The task is to find the pressure at which the lattice parameter a of CaCO3 (R-3c) reaches 4.926 Å, within 0.002 Å. We answer this with LDA calculations in GPAW. You can pick from 0, 2.5, 5 and 7.5 GPa, and no other settings are possible for the runs.

Starting at 2.5 GPa, we obtain 4.937 Å.
The result so far is too high. Since pressure usually shortens the lattice parameters, the next run uses 7.5 GPa, which gives 4.916 Å.
Drawing a straight line through the last two results, the target lies near 5.1 GPa. The nearest available setting, 5 GPa, gives 4.925 Å.
This value is close enough to the target, and we stop after three runs.